# Finding the biaxial strain in the (0001) plane that gives Zn2CdHgSe4 (P3m1) the wanted volume per atom

This entry searches for the biaxial strain in the (0001) plane at which the volume per atom of Zn2CdHgSe4 (P3m1) is 26.37 Å³, allowing 0.04 Å³. PBEsol calculations in SIESTA 5.4.2 supply the values. For reference, the settings that can be run are 0, +1, +2 and +3 %. Values in between cannot be computed directly.

The run at +1 % comes out at 26.11 Å³. The value so far is too low. Since stretching a crystal usually gives it more volume, the next run moves to +3 %, which gives 26.69 Å³.

Linearly, the last two runs point to about +1.9 %. The run at +2 %, as close as the settings allow, gives 26.40 Å³. With 26.40 Å³ at +2 %, the target of 26.37 Å³ is met. The search used three runs.

For reference, here are all of these runs in the order they were carried out.

\begin{tabular}{lr}
\hline
strain (\%) & volume per atom (Å³) \\
\hline
1 & 26.11 \\
3 & 26.69 \\
2 & 26.40 \\
\hline
\end{tabular}